# Finding the pressure at which Ti (fcc) reaches a set density

Sought is the pressure that brings the density of Ti (fcc) to 4.729 g/cm³, to within 0.020 g/cm³, as calculated with r2SCAN in the unnamed plane-wave code. Results can be obtained for 0, 4, 8 and 12 GPa, and for no other settings.

The first run, at 8 GPa, gives 4.883 g/cm³.

Next step: 4 GPa, chosen because the value is too high and pressure raises the density. This run gives 4.735 g/cm³. Since this lies within the tolerance of the target value, no further runs are needed.